We look for the pressure that brings the change in volume per atom of HfTiMo2Si4 (Pmm2) to -0.981 %, within 0.100 %, using r2SCAN calculations in VASP 6.6.1. We can compute the crystal only at 1.5, 3, 4.5 and 6 GPa.

The first run, at 4.5 GPa, gives -2.655 %. The value falls short, but a single point gives no direction. A second run at 3 GPa yields -1.813 %. A straight line through the last two runs reaches the target at about 1.5 GPa. The nearest available setting is 1.5 GPa, and it gives -0.929 %. This one is within the tolerance, and the search finishes.